Among 8 crystals that contain selenium, one with a volume per atom of 23.27 Å³ to within 0.40 Å³ is sought. Candidates are calculated one after another, using PBE+D3(BJ) in CP2K.

For each candidate, the mean atomic mass is known in advance. The values are as follows.

```
candidate   structure  mean atomic mass (u)
ZnCdTeSe        P-4m2                    96
ZnSe        rock salt                    72
Cd3Te2Se           Cm                   112
Cd6Te4SeS          P3                   108
AlAgSeS            Cc                    61
SrAl2B2Se7        R32                    60
Cu2ZnSnSe4        I-4                    78
CdPbTeSe         Pmm2                   132
```

Among crystals that contain selenium, a higher mean atomic mass has in earlier results mostly gone with a larger volume per atom, and the choice is made accordingly. For the first candidate, ZnCdTeSe, the volume per atom comes out as 28.62 Å³. This is above the target, so a crystal with a lower mean atomic mass is taken next: ZnSe, with a mean atomic mass of 72 u. It gives 18.68 Å³. Joining the two latest results by a straight line gives a mean atomic mass of roughly 83 u for the target. Among those left, Cu2ZnSnSe4, with 78 u, lies nearest. Its result is 23.26 Å³. This meets the target within the tolerance, and the crystal sought is thus identified.